**Finding the strain along [1-100] under uniaxial stress that gives HfTaSnTe6 (P3m1) a target transverse strain**

At which strain along [1-100] under uniaxial stress does the transverse strain of HfTaSnTe6 (P3m1) come to 0.80 %, within 0.09 %? We answer this with calculations using rev-vdW-DF2 in CP2K. Runs are possible only at -3, -1.5, +1.5 and +3 %, and the search therefore stays within this set.

The first run, at +3 %, gives -0.90 %. The current value is too low. Since a crystal that is stretched in one direction usually shrinks across it, the search moves to -1.5 %, which gives 0.38 %. Drawing a straight line through the last two results, we expect the target at about -3.0 %. The run at -3 %, the nearest setting, yields 0.82 %. This is close enough to the target of 0.80 %, and the protocol ends after three runs.

The table below lists all runs described above, in the order in which we make them.

| strain (%) | transverse strain (%) |
|---|---|
| 3 | -0.90 |
| -1.5 | 0.38 |
| -3 | 0.82 |